Our target is a formation energy of −0.4651 eV/atom for Zr3Ti4NbSi8 (Pmm2), within 0.0020 eV/atom, and the setting to vary is the share of Zr replaced by Hf. Each run is a PET-OMat-S calculation in UPET 0.3.1. Only certain settings are open to the calculations here, namely 0, 33.3, 66.7 and 100 %.

The opening run is made at 33.3 % and returns −0.4875 eV/atom.

This is below the target, but one run alone cannot say in which direction to move. A second run at 0 % gives −0.4995 eV/atom.

A linear estimate from the last two runs points to roughly 95 %, so the next run is at 100 %, the nearest available, giving −0.4648 eV/atom.

That is within the tolerance, so the search stops here.

The table that follows brings together every run mentioned so far, in the order in which it was made.

```
share replaced (%),formation energy (eV/atom)
33.3,-0.4875
0,-0.4995
100,-0.4648
```